This search looked for a longitudinal speed of sound of 9.4 km/s, within 0.1 km/s, among 9 crystals that contain oxygen. The longitudinal speed of sound was computed candidate by candidate with AM05 in Quantum ESPRESSO.

For all candidates, the mean atomic mass was known beforehand:

| candidate | structure | mean atomic mass (u) |
|---|---|---|
| CdO | rock salt | 64.20 |
| ZrO2 | fluorite | 41.07 |
| WO3 | P4/nmm | 57.96 |
| WO3 | ReO3 type | 57.96 |
| LuYO3 | P3m1 | 62.37 |
| CdO | zinc blende | 64.20 |
| BaGeO3 | Amm2 | 51.59 |
| HfO2 | fluorite | 70.16 |
| TiCO4 | F-43m | 20.65 |

For crystals that contain oxygen, earlier results indicated that the longitudinal speed of sound was mostly lower when the mean atomic mass was higher. Candidates were picked on that basis. The first candidate was BaGeO3, with a calculated longitudinal speed of sound of 4.3 km/s. The result lay below the target. The next candidate, TiCO4, had a lower mean atomic mass (20.65 u) and gave 9.4 km/s. It matched 9.4 km/s within the tolerance, which identified it as the crystal looked for. The search took two runs.